## Screening films that contain lanthanum for a target density of states near the Fermi level

The density of states near the Fermi level is to be calculated, candidate by candidate, for 12 films that contain lanthanum until one matches 5.5 states/eV per atom within 0.1 states/eV per atom. All runs use PBE in VASP.

The candidates and their mean nearest-neighbour distance, as obtained in earlier calculations, are:

<table>
<tr><th>candidate</th><th>crystal structure</th><th>film</th><th>mean nearest-neighbour distance (Å)</th></tr>
<tr><td>La2ZnAu(110)</td><td>P4/mmm</td><td>8.0 Å</td><td>3.18</td></tr>
<tr><td>LaAlGe(110)</td><td>I4_1md</td><td>7.7 Å</td><td>2.72</td></tr>
<tr><td>La2CuSi(110)</td><td>P4/mmm</td><td>5.1 Å</td><td>2.92</td></tr>
<tr><td>La2SiC3(001)</td><td>–</td><td>13 Å, Si at the surface</td><td>1.89</td></tr>
<tr><td>LaB6(110)</td><td>Pm-3m</td><td>5.9 Å</td><td>1.88</td></tr>
<tr><td>LaZn(110)</td><td>CsCl type</td><td>8.0 Å</td><td>3.17</td></tr>
<tr><td>LaSm2(0001)</td><td>–</td><td>9 Å, Sm at the surface</td><td>3.76</td></tr>
<tr><td>LaMn2Si2(101)</td><td>I4/mmm</td><td>3.8 Å</td><td>2.50</td></tr>
<tr><td>La2CdSi(010)</td><td>Amm2</td><td>4.5 Å</td><td>2.88</td></tr>
<tr><td>La3Sn(111)</td><td>Cu3Au type</td><td>11.7 Å</td><td>3.43</td></tr>
<tr><td>LaMgAlAu(110)</td><td>F-43m</td><td>10.2 Å</td><td>2.94</td></tr>
<tr><td>LaSbTe(100)</td><td>P4/nmm</td><td>11.1 Å</td><td>3.15</td></tr>
</table>

Guided by earlier results for films that contain lanthanum, in which the density of states near the Fermi level is mostly higher where the mean nearest-neighbour distance is larger, the search proceeds accordingly. Starting with La3Sn(111), we obtain a density of states near the Fermi level of 1.4 states/eV per atom. To raise the result, the search moves to a larger mean nearest-neighbour distance with LaSm2(0001) (3.76 Å), which gives 5.5 states/eV per atom. After two runs, this crystal is identified as the one sought.